The search covers 11 sheets that contain iodine. Density of states near the Fermi level is calculated successively with rev-vdW-DF2 in VASP 6.6.1 until a value within 0.02 states/eV per atom of 1.09 states/eV per atom is found.

Earlier calculations give the following mean nearest-neighbour distance for each candidate.

```
candidate                   form  mean nearest-neighbour distance (Å)
FeI2         parallel, I over Fe                                 2.80
FeCuI4              single layer                                 2.73
CoI2       turned 180°, I over I                                 2.65
CrPI         parallel, P over Cr                                 2.50
TaInPI                  3 layers                                 2.62
FeCoPI                  2 layers                                 2.25
MoPI                    4 layers                                 2.56
CoNiAsI             single layer                                 2.33
CoNiI4                  2 layers                                 2.66
Fe2AsI                  2 layers                                 2.49
LiFeI4              single layer                                 2.77
```

In earlier results for sheets that contain iodine, mean nearest-neighbour distance and density of states near the Fermi level mostly rise together: a larger mean nearest-neighbour distance means a higher density of states near the Fermi level. This informs which candidate is tried.

LiFeI4 is calculated first. Result: 0.92 states/eV per atom. The result falls short of the target. The next choice, FeI2, has a larger mean nearest-neighbour distance of 2.80 Å and gives 1.10 states/eV per atom. This crystal is the one that was looked for.